## A target band gap among crystals of two elements

Using HSE06 in VASP 6.6.1, the band gap is calculated candidate by candidate until one of the 12 crystals of two elements comes within 0.3 eV of 2.3 eV. All structures were first relaxed with PBE, and these relaxed structures were used here. Below, each candidate is shown with its mean atomic mass, which is available in advance.

| candidate | structure | mean atomic mass (u) |
|---|---|---|
| ZnSe | zinc blende | 72 |
| LiCl | wurtzite | 21 |
| MgF2 | fluorite | 21 |
| Si5Ge3 | P3m1 | 45 |
| ScSb | P6_3/mmc | 83 |
| GeO2 | C222_1 | 35 |
| NaCl | P6_3/mmc | 29 |
| Si5Ge | Imm2 | 36 |
| CuBr | zinc blende | 72 |
| InF3 | R-3c | 43 |
| SiO2 | C2/c | 20 |
| CaF2 | Pnma | 26 |

Guided by earlier results for crystals of two elements, the search assumes that a higher mean atomic mass mostly means a smaller band gap.

A first calculation for ScSb yields a band gap of 0.0 eV.

Since the value is below the target, a candidate with a lower mean atomic mass is chosen: ZnSe, at 72 u. Its result is 2.3 eV.

This is the crystal that was looked for, so the search ends here.